We want a crystal with a mean nearest-neighbour distance of 2.536 Å, to within 0.009 Å, from a list of 12 crystals of space group Pm that contain sulfur. The calculations, with rev-vdW-DF2 in VASP 6.6.1, go one candidate at a time. Each candidate comes with a known mean atomic mass, as listed here.

\begin{tabular}{lr}
\hline
candidate & mean atomic mass (u) \\
\hline
W3MoSeS7 & 79.24 \\
Mn2TeSeS2 & 63.43 \\
Mo4Se5S3 & 72.90 \\
Zn3SnS4 & 55.39 \\
Ge7SnSe6S2 & 72.82 \\
ReMo3Te4S4 & 92.73 \\
Mo4TeSe4S3 & 76.96 \\
NbW3Se3S5 & 86.80 \\
WMo3Te2S6 & 76.60 \\
WMo3Se4S4 & 76.32 \\
Ge3PbTe2SeS & 98.92 \\
Sn8Se7S & 95.91 \\
\hline
\end{tabular}

Among crystals of space group Pm that contain sulfur, a higher mean atomic mass has mostly gone together with a larger mean nearest-neighbour distance in earlier results, and the search makes use of this. First in line is Mo4Se5S3, with a result of 2.462 Å. The result is below the target. Turning to a crystal with a higher mean atomic mass, we pick W3MoSeS7 (79.24 u) and get 2.423 Å. The result for W3MoSeS7 moved away from the target, against the rule of thumb, so the mean atomic mass is not all that counts. The search goes on. To bring the value up toward the target, we take ReMo3Te4S4, with a higher mean atomic mass of 92.73 u. Its result is 2.531 Å. With this, the target of 2.536 Å is met within the tolerance, and the search among the crystals is over.